The number of layers at which the electron affinity of SnO (P4/nmm) attains 3.52 eV, to within 0.07 eV, is to be determined. For this purpose, calculations are carried out with rev-vdW-DF2 using VASP 6.6.1. The settings open to calculation are restricted to 1, 2, 3 and 4 layers.

The starting point is 4 layers, for which 3.95 eV is found. A value that is too high was obtained in the first run, which used the end point of the range of settings. The remaining settings all lie on one side of it, and 3 layers is taken next. It gives 3.82 eV. Although the value moved towards the target, it did not reach it. The setting is therefore taken further, to 1 layer, which gives 2.57 eV. With the target enclosed by the runs at 1 layer and 3 layers, the intermediate setting 2 layers is chosen next. It gives 3.55 eV. Since this falls within the tolerance, the search is complete, four runs having been made.